We look for the pressure that brings the lattice parameter c of ZnNiCu2 (P4/mmm) to 3.676 Å, allowing a deviation of 0.004 Å. Each run uses PBE in GPAW 26.7.0. Keep in mind that the crystal can be computed at 0, 4, 8 and 12 GPa only.

At 0 GPa, the first calculation gives 3.708 Å.

The value so far is too high. Since pressure usually shortens the lattice parameters, the next setting to try is 4 GPa, which gives 3.677 Å.

That result is close enough to 3.676 Å, and the search stops after two runs.